We set out to find which of 12 crystals of space group R3 has a maximum zone-centre phonon frequency without LO shift of 308.0 cm⁻¹, within 20.0 cm⁻¹, calculating the maximum zone-centre phonon frequency without LO shift with PET-MAD-S 1.6 in UPET for one candidate at a time. The table below lists the bulk modulus of the candidates, taken from calculations carried out earlier.

| candidate | bulk modulus (GPa) |
|---|---|
| MgCdGe2O6 | 174 |
| Ru4SiSn3 | 147 |
| AlGa5As6 | 66 |
| Ru4SiGe3 | 155 |
| K6NbAsSe8 | 17 |
| Hf3Ge3N8 | 157 |
| Ag3SCl | 41 |
| Al3GaPd4 | 140 |
| K6NbPSe8 | 17 |
| Ru4SiPb3 | 114 |
| Ag3SBr | 38 |
| ScAlGa2S6 | 93 |

Since earlier work on crystals of space group R3 found that a higher bulk modulus usually accompanies a higher maximum zone-centre phonon frequency without LO shift, the candidates were chosen with this in mind.

The search opened with Hf3Ge3N8, which gave 835.7 cm⁻¹.

That was higher than wanted, so the search continued with K6NbAsSe8, which has a lower bulk modulus at 17 GPa. Its result was 324.8 cm⁻¹.

This is the crystal that was sought, so the search ended here after two runs.